Runs with PBEsol in VASP search for the biaxial strain in the (100) plane that brings the strain normal to the plane of MgZnO2 (P-4m2) to 0.954 %, within 0.200 %. Runs are possible only at -2, -1, +1 and +2 %.

Starting at +1 % yields −0.862 %.
The value so far is too low. Since a crystal that is stretched in a plane usually gets thinner across it, the next setting is −2 %. It gives 1.884 %.
From the last two runs, a linear estimate gives roughly −1.0 %. −1 % is the nearest setting on offer, and it yields 0.913 %.
This lies within the tolerance. Done in three runs.